Which of these 10 point defects in crystals that contain sulfur has a change in volume per atom of 2.322 %, within 0.200 %? To answer that, the candidates were calculated one at a time with PBE+D3(BJ) in VASP. Here is the distance to the site's neighbours of each candidate, taken from earlier calculations:

```
candidate    crystal structure                      defect  mean distance to neighbours (Å)
WMoTeS3                   P3m1                    16.7% Bi                             2.94
NbWSe2S2                 P-6m2                     12.5% N                             1.99
NbWSeS3                   P3m1  Sb-doped, cell of 24 atoms                             2.64
W2TeS3                     R3m                    16.7% Cl                             2.58
SnS2                    P6_3mc   N-doped, cell of 24 atoms                             2.22
SiSnS4                   P-4m2  Br-doped, cell of 24 atoms                             2.43
Hf3Ta2Se4S6               P3m1  Bi-doped, cell of 45 atoms                             3.05
ReMo3S8                   Pmm2                    12.5% Br                             2.66
HfSn2S6                   C2/m  Br-doped, cell of 27 atoms                             2.87
GaIn3Se2S2                P3m1  Cd-doped, cell of 32 atoms                             2.60
```

Earlier results for point defects in crystals that contain sulfur show that those with a larger distance to the site's neighbours mostly have a larger change in volume per atom. That gives a sensible way to choose which candidate to try. The search begins with N-doped SnS2. Its change in volume per atom is -1.796 %. Too low, so the next choice is a crystal whose distance to the site's neighbours is larger. That is Br-doped HfSn2S6, at 2.87 Å, and it comes out at 2.300 %. This is close enough to the target of 2.322 %, so the search ends here, after two runs.